**Search over share of In replaced by Al for a target formation energy of SrLiIn3P4 (P-43m)**

The aim was to find the share of In replaced by Al at which the formation energy of SrLiIn3P4 (P-43m) reached −0.50 eV/atom, within 0.01 eV/atom. Each run was a PBE+D3 calculation in CP2K. No runs were possible at settings other than 0, 33.3, 66.7 and 100 %.

The search began at 33.3 %, which gave −0.56 eV/atom. Since the result was too low and a single run did not show the direction, 0 % was tried next. The value there was −0.50 eV/atom. This met the target: at 0 % the value was −0.50 eV/atom, after two runs in all.